# Finding the strain along [001] under uniaxial stress that gives TaAl2Ni (I-4m2) a chosen mean nearest-neighbour distance

Problem: find the strain along [001] under uniaxial stress for which the calculated mean nearest-neighbour distance of TaAl2Ni (I-4m2) lies within 0.0020 Å of 2.7049 Å. Method: PBE, in Quantum ESPRESSO. Only the following settings are available for runs: -4.5, -3, -1.5 and 0 %.

The first run, at 0 %, gives 2.6924 Å. An initial calculation at the limit of the range gave a value below the target. Only settings in one direction are therefore left, and -1.5 % follows with 2.7056 Å. Since this is within the tolerance, the search is finished after two runs.